Search log for ScN (rock salt): which share of Sc replaced by Al gives a maximum zone-centre vibration frequency of 576.5 cm⁻¹, with a tolerance of 9.0 cm⁻¹? Each point is a PET-OMAD-S calculation in UPET. We can run at 0, 25, 50, 75 and 100 %, with nothing in between.

At 50 %, the first calculation returns 625.0 cm⁻¹. Above target so far. To find out which way to go, the next run is at 100 % and gives 724.9 cm⁻¹.

The target should fall at about 26 %, going by a straight line through the last two runs. 25 % is the nearest available choice and gives 572.9 cm⁻¹. Close enough to 576.5 cm⁻¹. Done after three runs.